At what biaxial strain in the (001) plane does the effective hole mass of TiZnCdSe4 (I-4) reach 0.719 mₑ, within 0.020 mₑ? We answer this with PBEsol calculations in GPAW. Keep the available settings in mind. They are -3, -1.5, 0, +1.5 and +3 %, and nothing in between.

We start at 0 %. The result is 0.765 mₑ. The result is too high. To see which way to go, we need a second run. At -3 % we get 0.611 mₑ. A straight line through the last two points meets the target at roughly -0.9 %. So we try -1.5 % next. The result is 0.676 mₑ. Here the search ends without a match. Between the neighbouring settings -1.5 % and 0 %, the results bracket 0.719 mₑ. Neither is close enough. The closer one is -1.5 %, at 0.676 mₑ. A straight-line estimate puts the target at roughly -0.8 %.